One candidate at a time, PBE calculations in VASP give the density of 10 crystals that contain arsenic, with the aim of reaching 5.7 g/cm³ within 0.1 g/cm³.

The table below gives the known mean atomic mass of each candidate.

<table>
<tr><th>candidate</th><th>mean atomic mass (u)</th></tr>
<tr><td>Ga3AlAs4 (Cm)</td><td>67.0</td></tr>
<tr><td>BeAs (R-3m)</td><td>42.0</td></tr>
<tr><td>NbAs (wurtzite)</td><td>83.9</td></tr>
<tr><td>Ga3As2 (P-3m1)</td><td>71.8</td></tr>
<tr><td>Ga2As3 (I4/mmm)</td><td>72.8</td></tr>
<tr><td>Ga4SbAs3 (Amm2)</td><td>78.2</td></tr>
<tr><td>TaAs (P6/mmm)</td><td>127.9</td></tr>
<tr><td>Sc2GaSbAs2 (P4mm)</td><td>71.9</td></tr>
<tr><td>GaIn3As4 (P-43m)</td><td>89.2</td></tr>
<tr><td>InAs (Fd-3m)</td><td>94.9</td></tr>
</table>

In earlier results for crystals that contain arsenic, a higher density is mostly found together with a higher mean atomic mass. This helps in picking the next candidate.

The first candidate is Ga2As3, and its density comes out as 4.4 g/cm³. This is below the target, and GaIn3As4 is chosen next for its higher mean atomic mass of 89.2 u. It yields 5.3 g/cm³. A straight line through the last two results puts the target at a mean atomic mass of about 96.5 u. Of the candidates left, InAs comes nearest (94.9 u), and it gives 6.9 g/cm³. The search stops without a match. Based on the values obtained so far, a suitable crystal would need a mean atomic mass from 89.2 u to 94.9 u, and no remaining candidate has one in that range. Of the crystals computed, GaIn3As4 came nearest, with 5.3 g/cm³.